## Finding the pressure that gives ZnPbTeSe (Fmmm) a target lattice parameter c

The aim is to find the pressure that brings the lattice parameter c of ZnPbTeSe (Fmmm) to 11.765 Å, with a tolerance of 0.100 Å. Runs were done with PBEsol in GPAW 26.7.0. Only a fixed set of settings can be used for the runs, namely 0, 2, 4 and 6 GPa.

A first calculation was made at 0 GPa, giving 13.561 Å. The value so far is too high. Since pressure usually shortens the lattice parameters, the next run uses 4 GPa, which gives 11.314 Å.

Since the target falls between the values obtained at 0 GPa and 4 GPa, a run at 2 GPa was made, giving 11.830 Å. This falls within the tolerance, so the search is complete after three runs. An interpolation between the calculated points places exactly 11.765 Å at roughly 2.25 GPa.